A crystal with a prescribed density from among crystals of two elements

The question here is which of 11 crystals of two elements has a density of 4.083 g/cm³, to within 0.200 g/cm³. I calculated the density of the candidates one after another with LDA, using ABINIT.

I list below the mean atomic mass of each candidate, which is known in advance.

| candidate | mean atomic mass (u) |
|---|---|
| BN (rock salt) | 12.4 |
| BSb (Fmm2) | 66.3 |
| RbF (rock salt) | 52.2 |
| ZrPd2 (I4/mmm) | 101.4 |
| HfB2 (P6/mmm) | 66.7 |
| VC (NiAs type) | 31.5 |
| CrSi2 (P6_422) | 36.1 |
| VC (P6_3/mmc) | 31.5 |
| BaO (zinc blende) | 76.7 |
| TaS2 (R3m) | 81.7 |
| TiC (P6_3/mmc) | 29.9 |

The choice of candidates was guided by earlier results for crystals of two elements, in which a higher mean atomic mass was mostly accompanied by a higher density.

The first candidate was VC (P6_3/mmc), for which I obtained a density of 5.190 g/cm³. The value exceeds the target. I therefore chose a candidate with a lower mean atomic mass, namely BN (12.4 u), and obtained 3.971 g/cm³. With this result inside the tolerance, I identified this crystal as the one sought.